Goal: find the biaxial strain in the (0001) plane that gives MgZnTe2 (P3m1) a minimum direct gap of 1.227 eV, to within 0.010 eV. Each run is a PBE calculation in Quantum ESPRESSO. We can only run the calculations at -1, 0, +1 and +2 %.

At -1 %, the first run gives 1.281 eV. After a first run at the end of the range that came out too high, only one direction is left. +1 % gives 1.175 eV.

From the last two runs, a straight line hits the target at roughly 0.0 %. At 0 %, the closest setting, the result is 1.231 eV. That matches 1.227 eV within the tolerance, and the search is done.